The question addressed here is what biaxial strain in the (001) plane gives Ti4Co5Pt (P4/mmm) a volume per atom of 13.52 Å³, within 0.02 Å³. It is answered by a sequence of PBE calculations in VASP. Calculations are available only at the following settings: 0, +1, +2 and +3 %.

Starting at 0 %, the value obtained is 13.08 Å³. So far the result is too low. It is known that stretching a crystal usually gives it more volume. The search therefore moves to +1 %, which yields 13.23 Å³. A linear estimate based on the last two results places the target near +2.9 %. The closest setting that can be used is +3 %, and it yields 13.53 Å³. This is close enough to the target of 13.52 Å³ to satisfy the tolerance. The search therefore ends, having required three runs.

A complete list of the runs, arranged in the order in which they were made, is given in the table below.

| strain (%) | volume per atom (Å³) |
|---|---|
| 0 | 13.08 |
| 1 | 13.23 |
| 3 | 13.53 |